The minimum optical phonon frequency across crystals of space group R3m and the search for a chosen value

Calculations with r2SCAN in VASP 6.6.1 are used to search 11 crystals of space group R3m for one whose minimum optical phonon frequency comes to 163 cm⁻¹, allowing a deviation of 6 cm⁻¹, with one candidate calculated at a time.

As a starting point, the table below collects the bulk modulus of each candidate, as obtained in earlier calculations.

| candidate | bulk modulus (GPa) |
|---|---|
| MgCdSe2 | 51.0 |
| KNbO3 | 126.2 |
| MgGeN2 | 147.5 |
| MgTe | 37.9 |
| Al2PN | 123.4 |
| AlInSbP | 60.8 |
| RbBrO3 | 23.4 |
| InCdAsTe | 47.6 |
| AgSbS2 | 62.1 |
| MgHg3Se2S2 | 53.6 |
| InCdPS | 64.8 |

For crystals of space group R3m, earlier results indicate that a higher bulk modulus mostly comes with a higher minimum optical phonon frequency. This relation is used to direct the search.

Starting with AlInSbP, the calculation gives a minimum optical phonon frequency of 55 cm⁻¹.

The result lies below the target, so the next candidate should have a higher bulk modulus. This is KNbO3, whose bulk modulus is 126.2 GPa, and it yields 187 cm⁻¹.

A straight line through the last two results puts the target at a bulk modulus of about 114.3 GPa. Among the remaining candidates, Al2PN comes nearest, with 123.4 GPa, and it gives 160 cm⁻¹.

This crystal is therefore the one that was sought, and the search ends here.